Problem: find the biaxial strain in the (0001) plane at which the strain normal to the plane of AgPtRu2 (P3m1) reaches -1.1 % within 0.2 %. The strain normal to the plane is calculated with PBEsol in VASP 6.6.1. Runs can be performed at -3, -1.5, +1.5 and +3 %, and at no other setting.

At -3 % the calculation yields 2.3 %.

It is known that a crystal that is stretched in a plane usually gets thinner across it. With the present value too high, the next run uses +1.5 % and gives -1.1 %. The tolerance is met, and no further runs are needed. The search took two runs.